The target is an elastic constant C12 of 194.72 GPa ± 1.00 GPa for BN (zinc blende). The pressure is varied, and each setting is evaluated with PBEsol in Quantum ESPRESSO 7.5. Calculations are available only at 0, 2, 4, 6 and 8 GPa.

At 6 GPa, the first calculation yielded 201.27 GPa. The value exceeds the target, and with a single point the direction of change is unknown. A second calculation at 8 GPa gave 207.56 GPa. From a straight line through the last two points, the target is expected at approximately 3.9 GPa, so the nearest available setting, 4 GPa, was used next, giving 194.92 GPa. This is within the tolerance of the target, and the search was ended after three runs.